### NbN (WC type): finding the shear strain between [11-20] and [0001] for a given minimum optical phonon frequency

The task is to find the shear strain between [11-20] and [0001] at which NbN (WC type) has a minimum optical phonon frequency of 505 cm⁻¹, within 1 cm⁻¹. The runs use MACE-MPA-0 in MACE. The calculations can be done at 0, +1.2, +2.4 and +3.6 % and at no other setting.

A first calculation at 0 % yields 525 cm⁻¹. A value that is too high at an end setting leaves one direction open. The search takes that direction. +2.4 % gives 514 cm⁻¹. From the last two runs, a straight line puts the target at about +4.4 %. At +3.6 % the value is 505 cm⁻¹. The target was 505 cm⁻¹. This result is within the tolerance, so the search ends.